Using PET-OMAD-S in UPET 0.3.1, I searched for the biaxial strain in the (001) plane that gives Ca3SiO (Imma) an in-plane stress of -1.7 GPa, within 0.3 GPa. I could only run the calculations at -2, -1, +1 and +2 %.

The first run, at +2 %, gives 2.7 GPa. The last result was too high. Since more stretching needs more tensile stress, the target lies toward +1 %, and that run gave 1.4 GPa.

From a straight line through the last two points, the target should lie at about -1.4 %. The closest setting I can use is -1 %, and it gives -1.5 GPa. With this, the search is done. The result is within the tolerance, and it took three runs.